## Finding a crystal with the right band gap among crystals of three elements

The task is to find, among 12 crystals of three elements, a crystal with a band gap of 2.793 eV, to within 0.200 eV, calculating one candidate at a time with PBEsol+D3(BJ) in GPAW. The geometries used here come from an earlier relaxation with PBE. We already know the mean atomic mass of all the candidates:

```
candidate                   mean atomic mass (u)
CsPbBr3 (cubic perovskite)                 116.0
ZnHgSe2 (P3m1)                             106.0
Mg2B2O5 (P-1)                               16.7
SiGeO4 (C222_1)                             27.5
GaAlN2 (P-4m2)                              31.2
Al7GaN8 (Pm)                                23.2
HgZnTe2 (P3m1)                             130.3
GeSe4C (Cc)                                 66.8
Si7SnC8 (P3m1)                              25.7
CsCaBr3 (cubic perovskite)                  82.5
Ga2BiSb (I-42d)                            117.5
Hg2BiBr (R-3m)                             172.5
```

For crystals of three elements, earlier results show that the mean atomic mass and the band gap mostly move in opposite directions, with a higher mean atomic mass going along with a smaller band gap, and that guides the search.

We start with Al7GaN8, and its band gap comes out as 3.647 eV.

The value lies above the target. A crystal with a higher mean atomic mass should help, so GaAlN2 (31.2 u) is next, giving 2.661 eV.

So the search stops here, since this crystal is the one we were after, found after two runs.